Screening crystals that contain iron for mean nearest-neighbour distance

This entry seeks, among 12 crystals that contain iron, one with a mean nearest-neighbour distance of 1.94 Å, within 0.02 Å. The mean nearest-neighbour distance is calculated for one candidate at a time with r2SCAN in the unnamed plane-wave code.

Each candidate's mean atomic mass, known beforehand, is given in the following table.

```
candidate   structure  mean atomic mass (u)
Fe4Co3Rh       P4/mmm                 62.89
Al4FeOs        Pmc2_1                 59.00
TaFeRu2       Heusler                109.73
La2InFeO6         R-3                 54.45
Fe3Ge        P6_3/mmc                 60.04
V4Fe4BiAs3      P-43m                 71.74
TiFe2BiO6          R3                 46.45
TiFe2Si       Heusler                 46.91
FeNiB2         P2_1/m                 34.04
BaSr2Fe3O9      P-3m1                 41.61
TaFePb2O6        I4/m                 74.72
Fe7Ni           Fm-3m                 56.20
```

The choice is guided by earlier results for crystals that contain iron: those with a higher mean atomic mass mostly have a larger mean nearest-neighbour distance.

The first candidate is TaFePb2O6, with a mean nearest-neighbour distance of 2.13 Å.

With the result too high, Fe3Ge is chosen for its lower mean atomic mass of 60.04 u. It returns 2.52 Å.

Fe3Ge does not follow the rule of thumb: its result lies further from the target. The mean atomic mass is only part of the picture. With the result too high, FeNiB2 is chosen for its lower mean atomic mass of 34.04 u. It returns 1.94 Å.

FeNiB2 meets the target with 1.94 Å, after three runs.